## Selecting from crystals that contain zirconium by density

The aim is to find, among 10 crystals that contain zirconium, a crystal whose density is 5.51 g/cm³ within 0.20 g/cm³. Each candidate is calculated in turn with PBE in CP2K.

Known for all candidates is the mean atomic mass, listed here:

<table>
<tr><th>candidate</th><th>mean atomic mass (u)</th></tr>
<tr><td>ZrZn3 (P6_3/mmc)</td><td>71.8</td></tr>
<tr><td>Zr7P4O8 (P-1)</td><td>46.9</td></tr>
<tr><td>ZrTa (Cmmm)</td><td>136.1</td></tr>
<tr><td>ZrWO5 (Pmn2_1)</td><td>50.7</td></tr>
<tr><td>BaSrZr2O6 (R3m)</td><td>50.3</td></tr>
<tr><td>Zr4CoPt3Si4 (Pm)</td><td>93.5</td></tr>
<tr><td>Ba3Zr2TaO9 (P4/mmm)</td><td>61.3</td></tr>
<tr><td>ZrSO (P2_13)</td><td>46.4</td></tr>
<tr><td>Zr2Si3O10 (Imm2)</td><td>28.4</td></tr>
<tr><td>Zr3HfO8 (C222)</td><td>48.3</td></tr>
</table>

Within crystals that contain zirconium, mean atomic mass and density mostly rise together in earlier results, with a higher mean atomic mass giving a higher density. This guides which candidate comes next. The first calculation, for Zr4CoPt3Si4, gives 9.64 g/cm³. The result is too high. Next is Zr7P4O8, whose mean atomic mass is lower at 46.9 u, and it gives 4.78 g/cm³. A straight line through the last two results puts the target at a mean atomic mass of about 53.9 u. Of those left, ZrWO5 comes nearest (50.7 u), and it gives 5.74 g/cm³. That is too high, so a crystal with a lower mean atomic mass comes next: Zr3HfO8, with 48.3 u. It gives 5.52 g/cm³. This crystal is the one that was looked for, so the search ends here.